Among 13 crystals of three elements, which one has a mean nearest-neighbour distance of 2.70 Å to within 0.03 Å? I find out by calculating candidates one by one with MACE-MPA-0, in MACE.

The table below gives the known mean atomic mass of all candidates.

```json
[
  {"candidate": "Zn2AuPd (Heusler)", "mean atomic mass (u)": 108.54},
  {"candidate": "Mg12Co5Ni (C222)", "mean atomic mass (u)": 35.83},
  {"candidate": "In4Sb3N (P-4m2)", "mean atomic mass (u)": 104.82},
  {"candidate": "LuGa5Co (P4/mmm)", "mean atomic mass (u)": 83.22},
  {"candidate": "AlCoGe (half-Heusler)", "mean atomic mass (u)": 52.85},
  {"candidate": "Ti3Pb2O8 (C2/m)", "mean atomic mass (u)": 52.77},
  {"candidate": "Ga3InSb4 (Cm)", "mean atomic mass (u)": 101.38},
  {"candidate": "KLuTe2 (R-3m)", "mean atomic mass (u)": 117.32},
  {"candidate": "CaNiO2 (R-3m)", "mean atomic mass (u)": 32.69},
  {"candidate": "MgAl2O4 (Pnma)", "mean atomic mass (u)": 20.32},
  {"candidate": "CuAu3Sn4 (C2/m)", "mean atomic mass (u)": 141.16},
  {"candidate": "MnRu2Si (Heusler)", "mean atomic mass (u)": 71.29},
  {"candidate": "Nb2CrN3 (I4/mmm)", "mean atomic mass (u)": 46.64}
]
```

Among crystals of three elements, a higher mean atomic mass has mostly gone with a larger mean nearest-neighbour distance in earlier results. I let this guide which candidate to try.

I start with Ti3Pb2O8 and obtain 2.02 Å. Too low. I therefore pick KLuTe2, whose mean atomic mass is higher at 117.32 u, and obtain 3.17 Å. A linear estimate from the last two results places the target near a mean atomic mass of 90.94 u. The closest remaining candidate is LuGa5Co (83.22 u). It gives 2.60 Å. On a straight line through the last two results the target lies at a mean atomic mass of about 89.20 u, so I go to Ga3InSb4, which comes nearest among the rest at 101.38 u. It yields 2.70 Å. With this result the crystal matches the target, and I stop.